At which pressure does Zr2Ge2TeO (P4mm) have a volume per atom of 18.504 Å³? A deviation of up to 0.080 Å³ is accepted. The search uses PBE calculations run in the unnamed code. Runs are possible only at the following settings: 0, 2.5, 5, 7.5 and 10 GPa.

Run 1: 0 GPa. Result: 18.927 Å³. The current value is too high. It is known that pressure lowers the volume per atom. The next setting is chosen on that basis. The run uses 2.5 GPa. It gives 18.472 Å³. This lies within the tolerance. The search ends after two runs. Interpolating between the runs gives about 2.32 GPa for exactly 18.504 Å³.